We have 14 crystals of space group P3m1 that contain sulfur and want the one whose formation energy is -1.089 eV/atom, within 0.040 eV/atom. Each candidate gets its own LDA calculation in CP2K, one after another.

The earlier calculations give us the mean nearest-neighbour distance of every candidate, as the table shows:

<table>
<tr><th>candidate</th><th>mean nearest-neighbour distance (Å)</th></tr>
<tr><td>Hg6Te2Se3S</td><td>2.637</td></tr>
<tr><td>Cd2SeS</td><td>2.540</td></tr>
<tr><td>MgZn2S3</td><td>2.317</td></tr>
<tr><td>Mo4Se5S3</td><td>2.450</td></tr>
<tr><td>Ge4TeSe3S4</td><td>2.493</td></tr>
<tr><td>AgGaS2</td><td>2.412</td></tr>
<tr><td>Mg2Zn2SeS3</td><td>2.370</td></tr>
<tr><td>Bi5SbS6</td><td>2.801</td></tr>
<tr><td>GaTlSeS</td><td>2.504</td></tr>
<tr><td>Zr4Te3Se3S2</td><td>2.678</td></tr>
<tr><td>Cd6TeSeS4</td><td>2.543</td></tr>
<tr><td>MgZnS2</td><td>2.335</td></tr>
<tr><td>Sb4SeS</td><td>2.837</td></tr>
<tr><td>CdHgS2</td><td>2.517</td></tr>
</table>

So, going by earlier results for crystals of space group P3m1 that contain sulfur, a larger mean nearest-neighbour distance mostly means a higher formation energy, and that is how the candidate is chosen.

1. The first calculation is for MgZnS2, and the result is -1.162 eV/atom.
2. The value is too low. The next choice is therefore Mg2Zn2SeS3, which has a larger mean nearest-neighbour distance of 2.370 Å, and its result is -1.076 eV/atom.

So the search stops here, since this crystal is the one we were after, found after two runs.